The aim of this search is the biaxial strain in the (001) plane that brings the mean nearest-neighbour distance of Ta (bcc) to 2.8367 Å within 0.0006 Å. All runs use PBEsol in SIESTA 5.4.2. Runs are possible only at -0.5, 0, +0.5 and +1 %, so the answer has to come from these settings.

At +1 % I get 2.8488 Å. The value so far was too high. Since stretching a crystal usually moves its atoms apart, I moved to 0 %, on the side this points to, and obtained 2.8407 Å. Drawing a straight line through the last two results, I estimate the target at roughly -0.49 %. I ran the closest available setting, -0.5 %, and got 2.8368 Å. That is close enough to the target of 2.8367 Å, and the search ends here.